Consider C (diamond). Calculations with r2SCAN+rVV10 in VASP 6.6.1 are used to find the thickness of a hydrogen-capped film with (110) faces at which its band gap equals 3.2 eV, to within 0.1 eV. The crystal structures used here had been relaxed beforehand with another method, PBE. Only the settings 3.8, 6.3, 8.8 and 11.4 Å are open to calculation, so the search proceeds over this list alone.

A first calculation at 6.3 Å yields 2.6 eV. Because the value is too low and one point fixes no direction, we take a second point at 11.4 Å, where we find 2.4 eV. Since the value moved away from the target, we go to 3.8 Å on the other side instead and find 3.2 eV. Since this is close enough to the target of 3.2 eV, no further runs are needed.